**Search over biaxial strain in the (001) plane for a chosen density of FeNi2Ge (P4/mmm)**

The question is which biaxial strain in the (001) plane brings the density of FeNi2Ge (P4/mmm) to 9.12 g/cm³, within 0.02 g/cm³. Each run uses PBEsol in VASP 6.6.1. Runs can be made at -2, -1, 0, +1 and +2 % and at no other settings.

A first calculation at −1 % yields 9.22 g/cm³. The current value is too high. As stretching a crystal usually lowers its density, the search steps to +1 % and obtains 9.03 g/cm³. A straight line through the last two runs reaches the target at about +0.1 %. The nearest available setting, 0 %, gives 9.13 g/cm³. That is close enough to 9.12 g/cm³, within tolerance, so no further run is made.